The question is this. At which biaxial strain in the (10-10) plane does the density of AlBAsN (R3m) reach 4.10 g/cm³, within 0.01 g/cm³? We answer it with calculations using PET-OMAD-S in UPET 0.3.1. Not every setting can be computed. The runs are limited to 0, +0.8, +1.6 and +2.4 %.

We start at 0 %. The result is 4.26 g/cm³. Here the result is too high. Since stretching a crystal usually lowers its density, we can tell where to look rather than guess. The next run uses +1.6 %, and it yields 4.15 g/cm³. A linear estimate from the last two runs puts the target at about +2.33 %. The closest setting we can use is +2.4 %, and it gives 4.10 g/cm³. That value is near enough to the target, so we stop after three runs.